This entry records a search for the share of Si replaced by Ge at which PdPtSi (P-62m) attains a mean nearest-neighbour distance of 2.484 Å to within 0.004 Å, using PET-OMat-S in UPET. For this question the available runs cover 0, 33.3, 66.7 and 100 % only.

At 0 %, the starting point, the calculation yields 2.448 Å. The opening run sat at the end of the available range and fell short of the target. Only one direction is left to try, so 33.3 % follows, with a result of 2.487 Å. This result lies within the tolerance, and the search ends. Between the runs, the value should pass through exactly 2.484 Å at about 30.7 %.